# Search over pressure for a target effective electron mass in BN (P6_3/mmc)

At which pressure does the effective electron mass of BN (P6_3/mmc) come to 0.451 mₑ, within 0.007 mₑ? We answer this with rev-vdW-DF2 runs in VASP 6.6.1. We can run the calculations only at 0, 1.5, 3 and 4.5 GPa.

Starting point 1.5 GPa. Result: 0.470 mₑ. The result lies above the target. To find out which way to go, we run at 4.5 GPa and get 0.407 mₑ.

A straight line through the last two runs reaches the target at about 2.4 GPa. The nearest available setting is 3 GPa, and it gives 0.435 mₑ. Neither 1.5 GPa nor 3 GPa gives a result within the tolerance of the target value, although 0.451 mₑ lies between them and the two settings are neighbours. 3 GPa is closer, at 0.435 mₑ. Drawing a straight line between the two results, the target falls at about 2.3 GPa.